A search through films with (0001) faces for a given surface energy

One of 13 films with (0001) faces is wanted with a surface energy of 1.16 J/m², within 0.06 J/m². Candidates are calculated one at a time with SevenNet-l3i5+D3(BJ), using SevenNet.

Previous calculations supply the starting point here, namely the mean nearest-neighbour distance of each candidate:

```
candidate      crystal structure    film  mean nearest-neighbour distance (Å)
Al2O3(0001)                 R-3c   6.5 Å                               1.7837
In2O3(0001)                 R-3c   9.7 Å                               2.0966
ScInO3(0001)                 R-3   9.7 Å                               2.0731
AlGaO3(0001)                 R-3   8.9 Å                               1.8614
Ge3N4(0001)               P6_3/m   4.6 Å                               1.8038
La2O3(0001)                P-3m1   6.2 Å                               2.4216
SrCd2P2(0001)              P-3m1  14.6 Å                               2.7014
Si3N4(0001)               P6_3/m   7.3 Å                               1.6768
BeF2(0001)                P3_121   5.3 Å                               1.4785
GaInO3(0001)                 R-3  18.8 Å                               1.9989
SiO2(0001)                P3_121   5.5 Å                               1.5797
Y2O3(0001)                  R-3c   7.5 Å                               2.1677
Ga2O3(0001)                 R-3c   6.7 Å                               1.8762
```

In earlier calculations on films with (0001) faces, a larger mean nearest-neighbour distance has mostly been accompanied by a lower surface energy, which gives the search a sensible direction.

1. To start with, AlGaO3(0001) is calculated and gives 1.29 J/m².
2. Being too high, the result points towards a larger mean nearest-neighbour distance, so Ga2O3(0001) is tried next. Its mean nearest-neighbour distance is 1.8762 Å, and it yields 1.13 J/m².

This result is close enough to the target of 1.16 J/m², which makes this crystal the one sought.